Goal: a volume per atom of 13.629 Å³ for CuPd3 (Cmmm), within 0.020 Å³, by varying the biaxial strain in the (001) plane. All runs use PBEsol in VASP. Runs are possible only at -1.6, -0.8, 0, +0.8 and +1.6 %.

At 0 %, the first calculation gives 13.843 Å³. With the value too high, the search moves toward -0.8 % because stretching a crystal usually gives it more volume. That run gives 13.732 Å³. Drawing a straight line through the last two runs puts the target at about -1.54 %. The run at -1.6 %, nearest to it, gives 13.637 Å³. The tolerance is met, which completes the search after three runs.